The question to be answered is which of 11 crystals that contain caesium has a volume per atom of 17.9 Å³, within 0.9 Å³. The volume per atom is calculated for one candidate at a time with PBE in GPAW.

Values of mean atomic mass, already available for all candidates, are listed here.

```
candidate	structure	mean atomic mass (u)
Cs2Pd3Se4	Fmmm	100
CsRbCd2F6	Fm-3m	56
Cs2LiSbBr6	Amm2	87
Cs2Se3	Cmc2_1	101
CsHf2P2	I4/mmm	110
Cs2Al2SO3	R-3m	50
CsPbCl3	R3m	89
CsSb2Se6	Fd-3m	94
Cs2Se5	P2_12_12_1	94
CsO2	I4/mmm	55
Cs2ZrZn3F12	R-3m	43
```

For crystals that contain caesium, earlier results indicate that the volume per atom is mostly larger where the mean atomic mass is higher. This trend is used in choosing the next candidate. The first candidate chosen is Cs2Al2SO3. Its volume per atom is calculated as 21.1 Å³. A value above the target calls for a crystal with a lower mean atomic mass. The choice falls on Cs2ZrZn3F12 (43 u), which yields 17.8 Å³. This crystal is therefore the one sought, and the search is ended.